The question: at which share of Si replaced by C does the lattice parameter a of Si3Ge4Sn3 (R3m) reach 6.750 Å, within 0.040 Å? We answer it with LDA calculations in CP2K. Runs are possible only at 0, 16.7, 50, 83.3 and 100 %.

Starting at 100 % gives 6.324 Å. As the first run was made at an end of the range and fell short, there is just one direction left to explore. Trying 83.3 % gives 6.614 Å. Not far enough yet. The next run goes on to 50 %. It gives 6.738 Å. So 50 % is the answer. It gives 6.738 Å, which meets the target of 6.750 Å.